# The biaxial strain in the (001) plane required for a target density of SiC (zinc blende)

At which biaxial strain in the (001) plane does the density of SiC (zinc blende) reach 3.261 g/cm³, within 0.004 g/cm³? PET-MAD-S 1.6 calculations in UPET answer this. Calculations are available only at the following settings: -1, -0.5, 0, +0.5 and +1 %.

At +0.5 %, the first run yields 3.197 g/cm³. Because stretching a crystal usually lowers its density and the value so far is too low, -0.5 % is the setting to try next. It gives 3.238 g/cm³. A linear estimate from the last two runs points to about -1.06 %. The closest setting available is -1 %, which gives 3.260 g/cm³. The target of 3.261 g/cm³ is thus met within the tolerance, and the search stops here.